At which strain along [0001] under uniaxial stress does the mean nearest-neighbour distance of Ge5Sn3 (P3m1) come to 2.580 Å, within a tolerance of 0.002 Å? This is established through calculations with PBE using GPAW. The set of permitted settings comprises -3.6, -2.4, -1.2 and 0 % and nothing beyond these.

An initial calculation at 0 % yields 2.583 Å.

The result so far is too high. The relation that stretching a crystal usually moves its atoms apart determines the side on which the search continues, and the calculation at −2.4 % yields 2.562 Å.

With the target bracketed by the runs at −2.4 % and 0 %, an intermediate setting of −1.2 % is tried, giving 2.574 Å.

Although the results for the adjacent settings −1.2 % and 0 % enclose the target of 2.580 Å, both lie outside the tolerance. Of the two, 0 % gives the closer value, 2.583 Å. On a linear interpolation the target would be reached at about −0.4 %.